### Finding a crystal with a given maximum atomic spin moment among films that contain nickel

We want a crystal among 11 films that contain nickel whose maximum atomic spin moment is 0.89 μB to within 0.07 μB. Each candidate is calculated separately with PBE in GPAW. Earlier calculations give the density of states near the Fermi level of each candidate:

| candidate | crystal structure | film | DOS within 0.2 eV of the Fermi level (states/eV per atom) |
|---|---|---|---|
| Fe3Co2Ni(110) | P4/mmm | 6.1 Å | 0.738 |
| Fe2CoNi(110) | Pmmm | 4.1 Å | 1.037 |
| LiMnNi(110) | – | 8 Å, Li at the surface | 0.712 |
| FeCoNi(100) | I4mm | 5.0 Å | 1.225 |
| MnNi(110) | P4/mmm | 8.2 Å | 0.691 |
| Co3Ni2PtIr2(100) | – | 10 Å, Pt at the surface | 1.360 |
| CoNiRu(11-20) | P3m1 | 6.5 Å | 1.490 |
| MnNiSb(110) | half-Heusler | 8.4 Å | 0.333 |
| NiPt(110) | P4/mmm | 9.6 Å | 1.540 |
| CoNiPt2(110) | Pmmm | 6.5 Å | 1.352 |
| MnFeNi2(101) | – | 8 Å, Mn at the surface | 0.914 |

Earlier results for films that contain nickel show that those with a higher density of states near the Fermi level mostly have a smaller maximum atomic spin moment. This guides the choice.

For Fe3Co2Ni(110), the first candidate, the calculated maximum atomic spin moment is 2.94 μB. The result lies above the target. A crystal with a higher density of states near the Fermi level comes next, NiPt(110) (1.540 states/eV per atom), and gives 0.85 μB. The result meets the target, so this crystal ends the search.